**The biaxial strain in the (0001) plane required for a target maximum zone-centre phonon frequency without LO shift of Na2AgI3 (P-3m1)**

At which biaxial strain in the (0001) plane does the maximum zone-centre phonon frequency without LO shift of Na2AgI3 (P-3m1) reach 175 cm⁻¹, within 1 cm⁻¹? PBEsol calculations in GPAW 26.7.0 answer this. Calculations are available only at the following settings: -0.8, 0, +0.8 and +1.6 %.

The search begins at 0 %, with a result of 178 cm⁻¹. A second run is needed to find the direction, since the value is too high. At -0.8 % it gives 181 cm⁻¹. A straight line through the last two runs reaches the target at about +0.80 %. The nearest available setting, +0.8 %, gives 175 cm⁻¹. The value falls inside the tolerance around the target, 175 cm⁻¹, and the search ends.